Here the aim was an elastic constant C33 of 366.6 GPa, within 10.0 GPa, among 10 crystals of three elements. Each candidate was calculated in turn at the SevenNet-l3i5 level in SevenNet 0.13.0.

Below, the candidates are listed together with their volume per atom, taken from earlier calculations.

```
candidate         volume per atom (Å³)
GeSn2N4 (I-42d)                   13.0
Fe3Co4Ni (P-6m2)                  11.3
Sc2GaN3 (P-3m1)                   10.9
MgSnP2 (P3m1)                     25.8
MgSiP2 (I-42d)                    21.2
Co2IrSi6 (P-3m1)                  13.6
Hf5CN4 (R-3m)                     11.9
Ge2SeS (R-3m)                     21.6
Ti2CN (P4/mmm)                    10.0
CdPbSe2 (R3m)                     34.9
```

In earlier results for crystals of three elements, those with a larger volume per atom were mostly found to have a lower elastic constant C33, and the candidates were selected accordingly.

Starting with Ti2CN, we obtain an elastic constant C33 of 510.7 GPa. Being too high, the value calls for a larger volume per atom. For MgSiP2, with 21.2 Å³, the result is 81.2 GPa. Following the linear estimate of about 13.8 Å³ for the volume per atom, the next candidate was Co2IrSi6 (13.6 Å³), which yields 237.8 GPa. The result falls short of the target. Moving to a smaller volume per atom, we calculated Sc2GaN3 (10.9 Å³) and obtained 372.2 GPa. No other candidates were needed, because this crystal meets the target of 366.6 GPa within the tolerance.